Cd3TeSe2 (P3m1) with the biaxial strain in the (0001) plane varied to match a required density

We wanted to find the biaxial strain in the (0001) plane at which the density of Cd3TeSe2 (P3m1) came to 5.698 g/cm³, within 0.010 g/cm³, and answered this with bond-order calculations in LAMMPS. Runs could be carried out only at 0, +1, +2 and +3 %, so the search was restricted to these settings.

Starting at 0 %, we found 5.833 g/cm³. Given a value that was too high, and given that stretching a crystal usually lowers its density, the search moved to +1 %. The calculation returned 5.763 g/cm³. According to a straight line through the two latest points, the target lay near +1.9 %. A run at +2 %, as close to this as possible, gave 5.694 g/cm³. This fell within the tolerance, so the search was complete after three runs.